At which volume per atom does the pressure of Ba (diamond) reach 2.1 GPa, within 0.2 GPa? We answer this with LDA calculations in the unnamed plane-wave code. Runs are restricted to 44.484, 48.352, 50.284, 52.22 and 54.154 Å³, and no other settings can be requested.

A first run at 50.284 Å³ yields -0.7 GPa. The value so far is too low. Since a smaller volume means a higher pressure, the next setting is 44.484 Å³, which gives 2.0 GPa. This is within the tolerance, so the search ends.